Which biaxial strain in the (0001) plane brings the volume per atom of Si5Ge4C (R3m) to 20.7 Å³? We accept results within 0.1 Å³. Each run is done with CP2K at the PBE level. Runs can be done at 0, +1, +2 and +3 % and nowhere else. Any answer has to come from one of these settings.

We start at 0 %. The result is 19.7 Å³. The search stands at a value that is too low. It is known that stretching a crystal usually gives it more volume. Following that, the next setting is +2 %. It gives 20.4 Å³. A straight line through the last two runs reaches the target at about +2.9 %. The nearest available setting is +3 %, which gives 20.7 Å³. The result falls within the tolerance. The search is done, with three runs in total.